This search aims to find which of 12 films that contain germanium reaches an ionisation energy of 5.85 eV, to within 0.20 eV. The calculations use HSE06 in VASP 6.6.1, one crystal after another. All values refer to crystal structures that were relaxed beforehand with r2SCAN. The table below gathers the band gap of each candidate, taken from earlier calculations.

```
candidate         crystal structure             film  band gap (eV)
GeSn2N4(010)                 P2_1/m            8.3 Å            1.1
ZnGeN2(11-20)                   R3m            9.6 Å            1.4
ThGeO4(001)                  I4_1/a            8.6 Å            5.6
BaAlGeF(101)                 P4/nmm            3.9 Å            1.3
GeSn(001)                      Pmma  6.2 Å, H-capped            1.4
Ca2Ge(010)                     Pnma            9.6 Å            0.4
ZrGeO4(010)                  P2_1/c            4.7 Å            4.6
Sc2Ge2Te4Se(010)                 Cm            5.8 Å            2.1
TiGeO4(100)                   I-4m2            3.7 Å            5.2
GeO2(001)                  P4_12_12            5.4 Å            3.9
CdGeAs2(110)                  I-42d            4.3 Å            1.6
Ag2HgGeSe4(100)               I-42m            5.9 Å            2.0
```

Among films that contain germanium, the band gap and the ionisation energy tend to rise together in earlier results, so a larger band gap points to a higher ionisation energy. This helps decide where to look. The first candidate is GeSn(001), and its ionisation energy comes out at 5.32 eV. Being too low, the result points towards a larger band gap, so Ag2HgGeSe4(100) is tried next. Its band gap is 2.0 eV, and it yields 6.27 eV. Following a straight line through the last two points leads to a band gap of about 1.7 eV. The best match left is CdGeAs2(110), with 1.6 eV, and the calculation returns 5.72 eV. With that, the target of 5.85 eV is met within the tolerance, and the search has found its crystal after three runs.